Among 12 crystals that contain aluminium, a crystal with a mean nearest-neighbour distance of 2.66 Å, within 0.02 Å, is sought. Candidates are calculated one after the other with PBEsol in VASP 6.6.1.

The following table gives the mean atomic mass, already known, for each candidate.

\begin{tabular}{lrr}
\hline
candidate & structure & mean atomic mass (u) \\
\hline
AlInP2 & Pmc2\_1 & 51 \\
Al3GaIn2SbAs5 & Cm & 73 \\
LaAlO3 & P-3m1 & 43 \\
Al3GaSb4 & Amm2 & 80 \\
Ti2AlCo & P4/mmm & 45 \\
Ca2AlPd2 & Fdd2 & 64 \\
LiAl2Ru & Heusler & 40 \\
CsAlS2 & Fd-3m & 56 \\
Al2InAs2N & Imm2 & 55 \\
Al4Ga3As6N & R3m & 56 \\
BaAl2 & P4/nmm & 64 \\
Al2Pt9Ge & P4/mmm & 157 \\
\hline
\end{tabular}

Earlier results for crystals that contain aluminium show that those with a higher mean atomic mass mostly have a larger mean nearest-neighbour distance. This trend is used to guide the choice of candidates. A first calculation was made for LiAl2Ru, giving 2.59 Å. The value is too low. The search moves to a higher mean atomic mass. For AlInP2, with 51 u, the result is 2.41 Å. The result for AlInP2 moved away from the target, against the rule of thumb, so the mean atomic mass is evidently not all that counts. The search was continued. To bring the result up, a candidate with a higher mean atomic mass is needed. The next calculation is for Al3GaSb4, with a mean atomic mass of 80 u, and gives 2.66 Å. Since this crystal meets the target, it is taken as the result of the search, which required three runs.